A crystal with a transverse speed of sound of 2.947 km/s, within 0.040 km/s, was sought among 10 crystals that contain manganese. The transverse speed of sound was calculated for one candidate after another with SevenNet-l3i5 in SevenNet.

The volume per atom of each candidate is known from earlier calculations and is listed below.

| candidate | structure | volume per atom (Å³) |
|---|---|---|
| Mn3BeSe4 | P-43m | 23.904 |
| MnCoCu3Pd3 | Pmm2 | 13.652 |
| MnCoNiPd | Pmmm | 12.711 |
| MnZn2Cu | P4/mmm | 13.231 |
| V2Mn | CdI2 type | 12.610 |
| Mn2CoPt | P4/mmm | 13.655 |
| Mn3Ga | Pm-3n | 11.733 |
| ScZrVMn | Pmmm | 17.509 |
| MnPt | P4/mmm | 15.214 |
| MnFe2Ni5Pt4 | Pmmm | 12.970 |

For crystals that contain manganese, a larger volume per atom has been found in earlier results to go mostly with a lower transverse speed of sound. The choice was guided by this.

The first candidate taken was MnZn2Cu, and its transverse speed of sound came out as 2.034 km/s. To bring the result up, Mn3Ga was taken next, as its volume per atom of 11.733 Å³ is smaller. It gave 2.936 km/s. With this value the target of 2.947 km/s is reached within the tolerance, and this crystal was taken as the answer after two runs.